The mean nearest-neighbour distance of MgZn2CdS4 (P3m1) as a function of biaxial strain in the (0001) plane

The aim is the biaxial strain in the (0001) plane that brings the mean nearest-neighbour distance of MgZn2CdS4 (P3m1) to 2.387 Å within 0.001 Å. The calculations use r2SCAN in the unnamed code. Calculations are available only at -1.5, -0.75, 0, +0.75 and +1.5 %.

The first run, at -0.75 %, gives 2.370 Å.

The value so far is too low. Since stretching a crystal usually moves its atoms apart, the next run used +0.75 %, which gave 2.381 Å.

A straight line through the last two runs reaches the target at about +1.57 %. The nearest available setting, +1.5 %, gives 2.387 Å.

The result meets the target of 2.387 Å within the tolerance, ending the search after three runs.